The task is to find a crystal with a band gap of 1.04 eV, within 0.20 eV, among 13 crystals that contain oxygen. Calculations run one by one with LDA in VASP 6.6.1.

The following table gives the formation energy of each candidate. All values come from earlier calculations.

| candidate | structure | formation energy (eV/atom) |
|---|---|---|
| TaSn2BiO6 | Fm-3m | −1.791 |
| BaSr5O6 | P-62m | −3.013 |
| SrLa2HfO6 | P2_1/c | −3.744 |
| MnCoC2O6 | R-3 | −1.448 |
| SiSe2O6 | P2_1/c | −1.739 |
| SrNb2SnO6 | P4/mmm | −2.782 |
| ScAlO3 | R-3 | −3.668 |
| SrCaZrTiO6 | I-4 | −3.628 |
| MgHf2ZnO6 | R3 | −3.280 |
| SiO2 | I-42d | −3.138 |
| ScTaSn2O6 | P4/mmm | −2.587 |
| MgZnAl4O8 | F-43m | −3.235 |
| ZrTiSn2S2O4 | I4mm | −2.189 |

Earlier results for crystals that contain oxygen show a trend. Those with a higher formation energy mostly have a smaller band gap. This guides the choice of the next candidate.

BaSr5O6 is calculated first. It gives 2.75 eV. Too high. So the next pick has a higher formation energy. ZrTiSn2S2O4, with −2.189 eV/atom, gives 0.43 eV. The two latest results on a straight line point to a formation energy near −2.406 eV/atom. Of the remaining crystals, ScTaSn2O6 is closest, with −2.587 eV/atom. It gives 1.47 eV. No crystal found. Expected formation energy: between −2.587 eV/atom and −2.189 eV/atom, going by the results and the rule used to guide the search. No candidate left to try lies in that interval. Best result was ScTaSn2O6, with 1.47 eV.